We want to find which of 8 films with (010) faces has an electron affinity of 4.461 eV, within 0.080 eV. We calculate the electron affinity for one candidate at a time with PBEsol in VASP.

Earlier calculations give the band gap of each candidate, as listed below.

| candidate | crystal structure | film | band gap (eV) |
|---|---|---|---|
| Al2In2PN3(010) | Cm | 8.8 Å | 0.86 |
| Al2GaAs2P(010) | Imm2 | 5.9 Å | 0.36 |
| AlGa2InP4(010) | Cm | 5.9 Å | 1.09 |
| Ga3AsP2(010) | Cm | 17.5 Å | 0.89 |
| Pb2TeS(010) | C2/m | 11.0 Å | 0.17 |
| PbCO3(010) | Pnma | 5.2 Å | 3.81 |
| MgSnO2(010) | P2_1/m | 7.0 Å | 1.72 |
| Al5As3P2(010) | Cm | 5.9 Å | 0.28 |

To choose the next candidate, I rely on earlier results for films with (010) faces: those with a larger band gap mostly have a smaller electron affinity.

For the first candidate, Al2GaAs2P(010), we obtain 4.986 eV. Since the last value is too high, the next candidate is AlGa2InP4(010), with a larger band gap of 1.09 eV. We obtain 4.540 eV. The search stops here, after two runs, because this crystal meets the target closely enough.